We want the share of Sb replaced by As at which the formation energy of AlGaIn2Sb4 (Cm) comes to −0.129 eV/atom, give or take 0.009 eV/atom. Calculations with PBE in VASP should tell us. The settings available for runs are 0, 25, 50, 75 and 100 %, and only those.

We start at 25 % and get −0.163 eV/atom. Since the result is too low and a single run gives no direction, we add a run at 75 %, which gives −0.224 eV/atom. That was the wrong direction, so the following run is at 0 % instead. It gives −0.123 eV/atom. The search ends here, since this is within the tolerance. Total: three runs.